Which of 13 antimony-doped crystals that contain germanium has a substitution energy of 0.812 eV, within 0.070 eV? To answer this, PET-OMat-S calculations in UPET were run for one candidate at a time. Each candidate's distance to the site's neighbours, as obtained in earlier calculations, is given in the following table.

| candidate | crystal structure | defect | mean distance to neighbours (Å) |
|---|---|---|---|
| GeSnTeS | R3m | Sb-doped, cell of 28 atoms | 2.78 |
| Si3Ge2SnN8 | Pm | Sb-doped, cell of 28 atoms | 2.00 |
| CuAgHgGeTe4 | I-4 | Sb-doped, cell of 32 atoms | 2.90 |
| Si6Ge5C | P3m1 | Sb-doped, cell of 36 atoms | 2.57 |
| GeSiC2 | P-4m2 | Sb-doped, cell of 32 atoms | 2.10 |
| Si5Ge6Pb | P3m1 | Sb-doped, cell of 36 atoms | 2.63 |
| ZrHfGe2O8 | I-4 | Sb-doped, cell of 24 atoms | 2.01 |
| HfCo4Ge6 | I-42m | Sb-doped, cell of 33 atoms | 2.43 |
| SiGe3Sn2N8 | Pm | Sb-doped, cell of 28 atoms | 1.99 |
| SiGe2Sn3 | P3m1 | Sb-doped, cell of 24 atoms | 2.84 |
| KAgGeF6 | F-43m | Sb-doped, cell of 36 atoms | 2.06 |
| Ni2Ge | P6_3/mmc | Sb-doped, cell of 36 atoms | 2.60 |
| PtGeSe2S2 | – | Sb-doped, sheet, cell of 36 atoms | 2.66 |

Earlier data on antimony-doped crystals that contain germanium linked a larger distance to the site's neighbours with a lower substitution energy in most cases. This relation, limited to antimony-doped crystals that contain germanium, directed the search.

First, Sb-doped GeSiC2 was calculated. Its substitution energy came out as 2.046 eV. The result lay above the target. The next candidate, Sb-doped Si5Ge6Pb, had a larger distance to the site's neighbours (2.63 Å) and gave 0.690 eV. A linear estimate from the last two results placed the target near a distance to the site's neighbours of 2.58 Å. The closest candidate left was Sb-doped Si6Ge5C, at 2.57 Å, which gave 0.932 eV. The last two results, joined by a straight line, pointed to a distance to the site's neighbours of about 2.60 Å. Among the remaining crystals, Sb-doped Ni2Ge was closest at 2.60 Å, giving 0.786 eV. It matched 0.812 eV within the tolerance, which identified it as the crystal looked for. The search took four runs.